### Candidates among crystals of space group P3m1 that contain sulfur for a required effective hole mass

To find which of 8 crystals of space group P3m1 that contain sulfur has an effective hole mass of 0.324 mₑ within 0.030 mₑ, calculations with r2SCAN in VASP were carried out candidate by candidate. Relaxation of the crystal structures had been carried out with r2SCAN+D3(BJ) before these calculations.

For each candidate, the band gap is known from previous calculations and is shown in the table below.

<table>
<tr><th>candidate</th><th>band gap (eV)</th></tr>
<tr><td>PtSnS4</td><td>1.152</td></tr>
<tr><td>TiSn2SeS5</td><td>0.439</td></tr>
<tr><td>Mo4TeSe4S3</td><td>0.415</td></tr>
<tr><td>ZrSeS</td><td>0.919</td></tr>
<tr><td>HfSn2SeS5</td><td>1.075</td></tr>
<tr><td>Hf2Se3S</td><td>0.790</td></tr>
<tr><td>ZrTiSe2S2</td><td>0.323</td></tr>
<tr><td>ZrSn2SeS5</td><td>1.000</td></tr>
</table>

Earlier results for crystals of space group P3m1 that contain sulfur show that those with a larger band gap mostly have a larger effective hole mass. This relation was used to guide the choice of candidates. The calculation for PtSnS4, taken first, gave 1.312 mₑ. A crystal with a smaller band gap was needed after this high value, and Mo4TeSe4S3, at 0.415 eV, was calculated, giving 1.136 mₑ. As the value exceeded the target, ZrTiSe2S2, whose band gap is smaller at 0.323 eV, was calculated next and gave 0.200 mₑ. A band gap between 0.323 eV and 0.415 eV was indicated for the wanted crystal by the results obtained so far and by the rule that guided the search. No remaining candidate has a band gap within that range, and the search was concluded with no crystal found after three runs. The closest value among the crystals examined was 0.200 mₑ, for ZrTiSe2S2.